The question is which of 11 crystals of space group Cm has a density of 4.454 g/cm³, within 0.200 g/cm³. We calculate the density one candidate at a time with optB88-vdW in CP2K. For reference, the known values of mean atomic mass are:

| candidate | mean atomic mass (u) |
|---|---|
| Si4GeSnC4 | 35.2 |
| ZnIn4GeN6 | 56.8 |
| Au3AsSeS2 | 115.6 |
| ZnIn4SiN6 | 53.1 |
| Zn3CdSeS3 | 60.5 |
| Hf4TeSe7 | 116.2 |
| TaWS4 | 82.2 |
| Zr3NbWMoN6 | 60.9 |
| Sn5C3 | 78.7 |
| SiGeSnN4 | 39.4 |
| ZnIn4SnN6 | 60.6 |

Among crystals of space group Cm, those with a higher mean atomic mass mostly have a higher density as well, judging by earlier results. That shapes which candidate we try. For the first candidate, SiGeSnN4, the density is 5.999 g/cm³. Since the value is too high, we try Si4GeSnC4, which has a lower mean atomic mass of 35.2 u. Result: 4.364 g/cm³. This crystal fits the requirement, which wraps up the search after two runs.